For Cs3I2Br (C2/m), the pressure was sought at which the mean nearest-neighbour distance equals 3.6699 Å to within 0.0100 Å, using GPAW with PBEsol. Calculations are available only at 0, 1.5, 3 and 6 GPa.

The search was started at 0 GPa, where a value of 3.7727 Å was obtained.
Because pressure usually brings the atoms closer together, a result that is too high indicates on which side the next setting lies. 3 GPa was therefore run, giving 3.5934 Å.
From a straight line through the last two points, the target is expected at approximately 1.7 GPa, so the nearest available setting, 1.5 GPa, was used next, giving 3.6679 Å.
With this result inside the tolerance, the search was concluded after three runs.